## Finding the pressure that gives Al4SbAs3 (R3m) the wanted volume per atom

I want to find the pressure at which Al4SbAs3 (R3m) has a volume per atom of 22.68 Å³, to within 0.10 Å³. The runs use PBE in VASP. The setup allows runs at 0, 2, 4 and 8 GPa, with no settings in between or beyond these.

The first run, at 4 GPa, gives 23.74 Å³. The value so far is too high. Since pressure lowers the volume per atom, the next run moves to 8 GPa, which gives 22.66 Å³. This meets the target of 22.68 Å³ within the tolerance, which ends the search.